**Maximum zone-centre phonon frequency without LO shift among crystals that contain bismuth**

Here the candidates are 13 crystals that contain bismuth, and the target is a maximum zone-centre phonon frequency without LO shift of 520 cm⁻¹ within 20 cm⁻¹. We compute it with SevenNet-0 in SevenNet for one crystal at a time.

Earlier calculations give the bulk modulus of each candidate, as listed in the table below.

| candidate | structure | bulk modulus (GPa) |
|---|---|---|
| Fe2RuBiO6 | R3 | 114.5 |
| GaIn2BiSe6 | R3 | 48.1 |
| Sr2NbBiO6 | Amm2 | 38.8 |
| MnBiS2Cl | C2/m | 34.8 |
| Y2ScBiO6 | R3 | 134.8 |
| Ba2SrCaAg4Bi4 | C2/m | 33.0 |
| La2RuBiO6 | R3 | 88.8 |
| Ti2RuBiO6 | R3 | 127.3 |
| Sr3Bi4 | Fdd2 | 23.7 |
| AlFeBi2O6 | R3 | 69.8 |
| RbLi2BiI6 | Fm-3m | 21.4 |
| GaIn4Bi3As2 | I-4m2 | 36.6 |
| NaFe4BiO8 | R3m | 91.2 |

In earlier work on crystals that contain bismuth, crystals with a higher bulk modulus mostly had a higher maximum zone-centre phonon frequency without LO shift. We rely on this trend, within crystals that contain bismuth, to pick the next candidate.

Starting with Ba2SrCaAg4Bi4, we find a maximum zone-centre phonon frequency without LO shift of 121 cm⁻¹. The result is below target, so Fe2RuBiO6, with a higher bulk modulus of 114.5 GPa, is next. It gives 522 cm⁻¹. So this is the crystal we were looking for.